# Screening crystals that contain indium for a target band gap

Goal: find a crystal among 12 crystals that contain indium with a band gap of 0.57 eV ± 0.10 eV. Each candidate gets its own HSE03 run in the unnamed code. Before these calculations, the structures had been relaxed with PBEsol.

Known mean atomic mass for all candidates:

| candidate | mean atomic mass (u) |
|---|---|
| In3SbAsN (P3m1) | 92.5 |
| In2SiGeO7 (Cm) | 40.2 |
| LaLuIn2O6 (R32) | 64.0 |
| Sc2InF9 (Cmmm) | 31.3 |
| Sc2InBN4 (R-3m) | 33.9 |
| ScAl6InN8 (Cm) | 27.1 |
| GaInAs2 (P3m1) | 83.6 |
| Sc4InN5 (I4/m) | 36.5 |
| Y3InN4 (I4/mmm) | 54.7 |
| Ba2NbInO6 (P4/mmm) | 57.8 |
| Sc2GaIn2N5 (R3m) | 45.9 |
| Al3InN4 (P3m1) | 31.5 |

The choice leans on earlier results for crystals that contain indium, where a higher mean atomic mass has mostly meant a smaller band gap. I started with LaLuIn2O6, which gives a band gap of 3.98 eV. That's too high, so next is a crystal with a higher mean atomic mass: In3SbAsN, at 92.5 u. It gives 0.00 eV. A linear estimate from the two most recent results suggests a mean atomic mass of approximately 88.4 u. The nearest remaining candidate is GaInAs2, with 83.6 u, which yields 0.30 eV. Nothing found after three runs. The goal was 0.57 eV, and the results point to a mean atomic mass somewhere between 64.0 u and 83.6 u. No candidate left to try sits in that range. The nearest value came from GaInAs2, with 0.30 eV.